Finding the strain along [100] under uniaxial stress that gives MoGe2 (Pnma) a chosen volume per atom

Runs with PET-OMAD-S in UPET are used to find the strain along [100] under uniaxial stress that brings the volume per atom of MoGe2 (Pnma) to 15.698 Å³, within 0.010 Å³. The choice is limited to 0, +1.2, +2.4 and +3.6 %, since runs are possible only there.

The first result, at 0 %, is 15.439 Å³. So far the result is too low, and stretching a crystal usually gives it more volume. The search therefore continues with +1.2 %, giving 15.521 Å³. A linear estimate from the last two runs puts the target near +3.8 %. The closest available setting is +3.6 %, which gives 15.703 Å³. That lies close enough to the target of 15.698 Å³, and the search stops here.

The table below lists all runs in the order in which they were made.

| strain (%) | volume per atom (Å³) |
|---|---|
| 0 | 15.439 |
| 1.2 | 15.521 |
| 3.6 | 15.703 |